## Finding a target volume per atom within crystals that contain sodium

One candidate at a time, MACE-MPA-0 calculations in MACE give the volume per atom of 11 crystals that contain sodium until one reaches 26.10 Å³, within 0.60 Å³.

Each candidate comes with a known mean atomic mass, as follows:

| candidate | mean atomic mass (u) |
|---|---|
| NaSnP (P4/nmm) | 58 |
| Na3IO (Pm-3m) | 42 |
| Na2CrInO4 (C2/m) | 35 |
| NaAuO (Cmme) | 79 |
| Na2Al3AgO6 (C2/c) | 28 |
| KBa2Na3Sn2O8 (P1) | 47 |
| Na6TeC (P-6m2) | 35 |
| Na2MgSn (P6_3/mmc) | 47 |
| Na3V6N11 (P4bm) | 26 |
| NaPb (P4/mmm) | 115 |
| Na2Au (I4/mcm) | 81 |

Earlier results for crystals that contain sodium show that a higher mean atomic mass mostly goes with a larger volume per atom. This guides the choice.

NaPb comes first, with a volume per atom of 29.20 Å³.

Above target, so NaAuO is chosen for its lower mean atomic mass of 79 u. It yields 19.34 Å³.

Too low. A crystal with a higher mean atomic mass comes next: Na2Au, at 81 u. It gives 26.04 Å³.

This is the crystal that was looked for.